Finding a crystal with a set effective hole mass among crystals that contain sulfur

Among 13 crystals that contain sulfur, we looked for an effective hole mass of 2.056 mₑ to within 0.070 mₑ, calculating one candidate at a time with LDA in VASP. The structures used here had been relaxed beforehand with r2SCAN+D3(BJ).

Each candidate's minimum direct gap had been calculated earlier. These values are given below.

<table>
<tr><th>candidate</th><th>structure</th><th>minimum direct gap (eV)</th></tr>
<tr><td>W2Mo2Te5S3</td><td>Pm</td><td>0.89</td></tr>
<tr><td>BiSCl</td><td>Pnma</td><td>1.80</td></tr>
<tr><td>In3TeSeS</td><td>Cm</td><td>0.36</td></tr>
<tr><td>ZrSn2S6</td><td>C2/m</td><td>0.84</td></tr>
<tr><td>Sn2SeS3</td><td>Cm</td><td>0.76</td></tr>
<tr><td>CS2</td><td>Pnma</td><td>2.94</td></tr>
<tr><td>HgH3CSO3</td><td>C2/c</td><td>3.04</td></tr>
<tr><td>ZrHf3Se3S5</td><td>Pm</td><td>0.68</td></tr>
<tr><td>Sn4TeS7</td><td>P3m1</td><td>0.75</td></tr>
<tr><td>WSeS</td><td>P-3m1</td><td>1.63</td></tr>
<tr><td>W4Se3S5</td><td>Pm</td><td>1.32</td></tr>
<tr><td>Sn2SeS3</td><td>C2/m</td><td>1.01</td></tr>
<tr><td>Al8Se5S3</td><td>Cm</td><td>1.34</td></tr>
</table>

Among crystals that contain sulfur, a larger minimum direct gap had mostly gone with a larger effective hole mass in earlier results, and we chose candidates accordingly. First calculated was ZrSn2S6, with an effective hole mass of 1.082 mₑ. This was too low, so a crystal with a larger minimum direct gap came next: BiSCl, whose minimum direct gap is 1.80 eV. It gave 0.778 mₑ. Against the rule of thumb, BiSCl took the result further from the target. The minimum direct gap alone did not decide it, and we continued. Since the result was too low, we chose HgH3CSO3, with a larger minimum direct gap (3.04 eV). Its result was 2.048 mₑ. This was the crystal we were looking for, so the search ended after three runs.